We look for the strain along [001] under uniaxial stress that brings the transverse strain of NdMn2Si2 (I4/mmm) to 0.54 %, allowing a deviation of 0.07 %. Each run uses PBEsol in VASP 6.6.1. Calculations can only be carried out at the following settings: -2, -1, +1 and +2 %.

The search begins with a run at +2 %, which gives -0.58 %. It is known that a crystal that is stretched in one direction usually shrinks across it. Since the value so far is too low, this points the search toward +1 %, and that setting gives -0.29 %.

A straight line through the last two runs reaches the target at about -1.9 %. The nearest available setting is -2 %, which gives 0.67 %. The target is bracketed by the runs at -2 % and +1 %. We therefore calculate at -1 %, between these settings, and get 0.32 %. Between the neighbouring settings -2 % and -1 % the result passes the target of 0.54 %, but neither of them lands within the tolerance. Of the two, -2 % comes closest, giving 0.67 %. Drawing a straight line between the two results, the target would be reached at about -1.6 %.